## A screen of crystals that contain indium by Debye temperature

Our aim was to find a candidate among 12 crystals that contain indium with a Debye temperature within 20 K of 580 K. The calculations were done one crystal at a time in UPET 0.3.1 with PET-MAD-S 1.6. For every candidate the mean atomic mass is already known, and we list it here.

| candidate | mean atomic mass (u) |
|---|---|
| AlIn2SbP2 (I-4m2) | 73.4 |
| Nb6AlIn (Pm-3) | 87.4 |
| AlInO3 (P6_3/mmc) | 38.0 |
| MgZrInRu (P4mm) | 82.9 |
| InBSb2 (P3m1) | 92.3 |
| Al2GaInSb4 (Cm) | 90.7 |
| Ga2In2SbP3 (Pm) | 73.0 |
| NaY2Zn8In (Pmm2) | 69.9 |
| Al5InN6 (P4/mmm) | 27.8 |
| In2SbN (P-4m2) | 91.4 |
| AlIn3SbAs3 (P3m1) | 89.7 |
| Al3In3Sb5As (P3m1) | 92.4 |

To pick candidates, we used a trend from earlier results for crystals that contain indium. There, a higher mean atomic mass mostly comes with a lower Debye temperature.

First we calculated In2SbN: 202 K. The value is below the target, so we picked AlInO3, which has a lower mean atomic mass (38.0 u). Its result is 620 K. Since this is too high, the next candidate should have a higher mean atomic mass. We chose NaY2Zn8In (69.9 u) and got 265 K. So the search stops here. To reach the target of 580 K, the mean atomic mass would need to lie between 38.0 u and 69.9 u, judging from our results and the rule behind the search. None of the untried candidates has a mean atomic mass in that window. The nearest result came from AlInO3, at 620 K.